## Setting the lattice parameter a of Nb3Mo3C4 (P4mm) by varying the pressure

For Nb3Mo3C4 (P4mm), the lattice parameter a depends on the pressure. The aim is a lattice parameter a of 3.1039 Å, within 0.0010 Å. We calculate it with PBEsol in CP2K. The choice of setting is limited. A run can be made at 0, 2.5, 5 and 7.5 GPa only.

The search starts at 0 GPa, which gives 3.1213 Å. So far the result is too high. It is known that pressure usually shortens the lattice parameters. The search therefore moves to 2.5 GPa. The value there is 3.1124 Å. A straight line through the last two runs reaches the target at about 4.9 GPa. The nearest available setting is 5 GPa. It gives 3.1039 Å. The result is close enough to 3.1039 Å. The search is complete after three runs.